To find the pressure that brings the maximum atomic spin moment of Fe2Co2N (P4/mmm) to 2.285 μB, within a tolerance of 0.007 μB, a sequence of optB88-vdW calculations was run with VASP 6.6.1. All crystals were first relaxed at the PBE level, and these structures were then used throughout. Calculations are available only at 0, 2.5, 5, 7.5 and 10 GPa, so the answer has to be drawn from these settings.

The first run, at 2.5 GPa, gives 2.253 μB. This value is too low, and since a single run cannot show which direction to take, a second run is made at 7.5 GPa, giving 2.179 μB. A linear estimate based on the two latest runs gives roughly 0.3 GPa, and the calculation at the closest available setting, 0 GPa, returns 2.289 μB. The result is therefore close enough to the target, and the search concluded after three runs.